Adjusting the pressure to reach a set volume per atom in MnFeNi3Pd3 (Pmmm)

We sought the pressure at which the volume per atom of MnFeNi3Pd3 (Pmmm) reaches 12.94 Å³ to within 0.02 Å³, using CHGNet 0.3.0 calculations in the chgnet package. Runs are available at 0, 1.5, 3 and 4.5 GPa and at no other settings.

An initial calculation at 3 GPa returned 12.77 Å³. The current result was too low, and given that pressure lowers the volume per atom, the appropriate next setting was 0 GPa. This run returned 13.06 Å³. A straight line through the last two points reaches the target at about 1.2 GPa. The nearest available setting is 1.5 GPa, which gave 12.93 Å³. The result is within the tolerance, and no further runs were needed. In total the search took three runs.